**Share of Cd replaced by Zn required for a target bulk modulus of CdS (zinc blende)**

The share of Cd replaced by Zn is sought at which CdS (zinc blende) has a bulk modulus of 57 GPa within 1 GPa. Each run is a PET-OMat-S calculation in UPET. Runs can be performed at 0, 25, 50, 75 and 100 % and at no other setting.

The first run, at 50 %, gives 60 GPa. Too high, with no direction known from one run. A second run at 0 % gives 54 GPa. A linear estimate from the last two runs puts the target near 25 %. The closest setting available is 25 %, which gives 57 GPa. The result is within the tolerance, so the search stops here, after three runs.